### Tuning the minimum direct gap of ZrHfTiGeO8 (I-4) by biaxial strain in the (001) plane

Using PBE in VASP, we search for the biaxial strain in the (001) plane that gives ZrHfTiGeO8 (I-4) a minimum direct gap of 3.194 eV, within 0.020 eV. Calculations were possible only at 0, +1, +2 and +3 %.

We start at 0 %, which gives 3.436 eV. Our first run used the outermost setting there is, and the value it gave is too high. That leaves just one side to explore, so we move on to +1 %, which yields 3.327 eV. A linear estimate from the last two runs puts the target near +2.2 %, so we run at +2 %, the closest setting available, and get 3.192 eV. The result is within the tolerance, so the search is complete after three runs in total.